GaBi (zinc blende): finding the share of Bi replaced by Se that gives the wanted lattice parameter a

Goal for GaBi (zinc blende): find the share of Bi replaced by Se that gives a lattice parameter a of 6.380 Å, to within 0.004 Å. Runs are done in VASP at the PBE level. Calculations are limited to 0, 6.25, 12.5 and 25 %.

First run at 0 %: 6.454 Å. With the first run at the end of the range and the result too high, the search can only go one way. 12.5 % comes next and gives 6.420 Å. Straight-line estimate: 27.2 %. The run at 25 %, nearest to it, yields 6.379 Å. This meets the target of 6.380 Å. Search ends.